# The biaxial strain in the (0001) plane at which ZnGeN2 (R-3m) reaches the wanted mean nearest-neighbour distance

The question was at which biaxial strain in the (0001) plane the mean nearest-neighbour distance of ZnGeN2 (R-3m) reaches 2.089 Å, to within 0.003 Å. I've tried to answer it with PBEsol calculations in Quantum ESPRESSO. We can run at -2.4, -1.2, 0, +1.2 and +2.4 %, but not at anything in between or beyond those.

A first calculation at 0 % came out at 2.076 Å. So far the value had come out too low. As stretching a crystal usually moves its atoms apart, the sensible next step was +1.2 %, and that run gave 2.090 Å.

That falls within the tolerance, so no further runs were needed. Interpolating between the runs, exactly 2.089 Å would be reached at about +1.11 %.